For AlAg (WC type), the biaxial strain in the (0001) plane is to be found at which the density comes to 6.87 g/cm³, with a tolerance of 0.01 g/cm³. The runs are done with TPSS in VASP. The runs are restricted to -2, -1, 0, +1 and +2 %.

The first run is made at 0 %, and 6.81 g/cm³ is obtained.

Because stretching a crystal usually lowers its density, a value that is too low indicates on which side the next setting should lie. The setting −1 % was taken and yielded 6.88 g/cm³.

With this, the target of 6.87 g/cm³ is met within the tolerance, and the search is ended.

About −0.86 % is obtained by interpolation as the setting for exactly 6.87 g/cm³.